Pressure as a means to set the c-axis lattice thermal conductivity at 300 K of Be4Te3Se (P-4m2)

The question is at which pressure the c-axis lattice thermal conductivity at 300 K of Be4Te3Se (P-4m2) reaches 48 W/(m K), within 1 W/(m K). Calculations with r2SCAN in VASP answer it. The available runs are limited to 0, 2, 4 and 6 GPa.

A first run is made at 0 GPa. The result is 32 W/(m K). The opening run used the extreme setting at one end. Its result was too low. So the search moves inward to 4 GPa. This gives 44 W/(m K). A straight line through the last two runs reaches the target at about 5.3 GPa. The nearest setting available is 6 GPa. It gives 48 W/(m K). This meets the target of 48 W/(m K) within the tolerance. The search is complete.